Aim: find the strain along [010] under uniaxial stress at which MgCd2SnO4 (Amm2) has a band gap of 0.64 eV, within 0.01 eV. Calculations with optB86b-vdW in VASP. The structures used here were first relaxed with r2SCAN+D3(BJ). Settings that can be run are limited to -2, -1, 0, +1 and +2 %.

At 0 % the first run gives 0.61 eV. Below target. To find the direction, a second run at -2 %: 0.54 eV. A linear estimate gives about +0.9 %. Run at +1 %, nearest possible: 0.64 eV. That meets the target 0.64 eV within tolerance. Search stopped after three runs.